Crystals of space group R3m: selection of a candidate by minimum direct gap

The question addressed is which of 10 crystals of space group R3m reaches a minimum direct gap of 0.417 eV, within 0.040 eV. The minimum direct gap is obtained candidate by candidate from revPBE calculations in Quantum ESPRESSO 7.5. Structural relaxation was carried out beforehand with a different method, PBE+D3(BJ). For all candidates, the mean atomic mass is available in advance, as shown below.

| candidate | mean atomic mass (u) |
|---|---|
| YVBr2N2 | 55 |
| Ti2BrN2Cl | 40 |
| GaInSe2 | 86 |
| BiSbTeSe2 | 123 |
| MoS2 | 53 |
| GaInSeS | 74 |
| LaYGeI2 | 111 |
| GaInS2 | 62 |
| ScSbTeSe2 | 90 |
| InSbTeSe2 | 104 |

For crystals of space group R3m, earlier results indicate that the minimum direct gap is mostly smaller where the mean atomic mass is higher. This trend is used to choose the next candidate.

1. GaInS2 is calculated first. Its minimum direct gap is 1.031 eV.
2. The value is above the target. A higher mean atomic mass is therefore sought, and ScSbTeSe2 (90 u) is calculated next, giving 0.712 eV.
3. A linear estimate from the two latest results gives a mean atomic mass of approximately 116 u. Of the candidates not yet calculated, LaYGeI2 lies nearest at 111 u, and it yields 0.429 eV.

Accordingly, this is the crystal sought, and the search is concluded.